### Finding a crystal with a target bulk modulus among crystals of space group P-43m

The aim is to find, among 10 crystals of space group P-43m, one with a bulk modulus of 60 GPa to within 2 GPa. Each candidate is calculated in turn with LDA in GPAW 26.7.0. Earlier calculations already provide the volume per atom for every candidate, listed here.

```
candidate   volume per atom (Å³)
Sn3As4                    26.191
Si3As4                    20.724
Ge3As4                    22.144
Y3ScPt4Sb4                22.023
Na2Mg3Te4                 31.984
TiSi3Ge4                  21.826
TaSi3Ge4                  22.041
Na2Zn3Te4                 28.131
AlGa3P4                   20.081
ZnHg3Se4                  26.187
```

For crystals of space group P-43m, earlier results link a larger volume per atom to a lower bulk modulus in most cases. Candidates are picked with this in mind.

The calculation for Na2Mg3Te4, the first candidate, yields a bulk modulus of 30 GPa. To raise the value, the next candidate has a smaller volume per atom. This is Na2Zn3Te4 at 28.131 Å³, giving 38 GPa. Too low. The next choice is ZnHg3Se4, whose volume per atom of 26.187 Å³ is smaller, and its result is 61 GPa. This is within the tolerance, so this crystal is the one sought.